### Search among crystals that contain scandium for a specified shear modulus

Among 9 crystals that contain scandium, a crystal with a shear modulus of 139.8 GPa ± 2.0 GPa is sought. Candidates are calculated one after another using UPET 0.3.1 at the PET-OMat-S level. Earlier calculations provide the formation energy for every candidate, as shown below.

```
candidate,formation energy (eV/atom)
Sc5Al3N8 (C2/m),-1.62
Sc6Al2CN (Fm-3m),-0.87
YSc2AlN4 (Cm),-1.61
ScTaFe4 (P6_3mc),-0.21
KScGa8 (C2/m),-0.18
ScZrPd4 (F-43m),-0.61
Sc2AlInN4 (Cm),-1.13
Sc3SnB (Pm-3m),-0.61
Sc5In3N8 (Pmm2),-1.10
```

In earlier results for crystals that contain scandium, the formation energy and the shear modulus mostly move in opposite directions: a higher formation energy goes with a lower shear modulus. This trend is used in selecting the next candidate.

The search begins with Sc3SnB, giving 68.8 GPa.

To bring the value up, the next pick had a lower formation energy. It was YSc2AlN4, whose formation energy was −1.61 eV/atom, and the result was 113.2 GPa.

As the last result is too low, Sc5Al3N8, with a lower formation energy (−1.62 eV/atom), was calculated next and gave 139.9 GPa.

The target of 139.8 GPa is thereby met within the tolerance, and this crystal is identified as the one sought.